# Finding the pressure at which GaIn3Te2Se2 (F222) reaches a target volume per atom

The question is at which pressure the volume per atom of GaIn3Te2Se2 (F222) reaches 27.323 Å³, within 0.200 Å³. We answer it with PET-OMat-S calculations in UPET. Only 0, 1.5, 3 and 4.5 GPa are possible settings for a run here.

The first calculation is at 0 GPa, and it gives 30.475 Å³.

We are too high at the moment. We know that pressure lowers the volume per atom. That points to 3 GPa, which gives 27.232 Å³. The result matches 27.323 Å³ within the tolerance, which ends the search after two runs.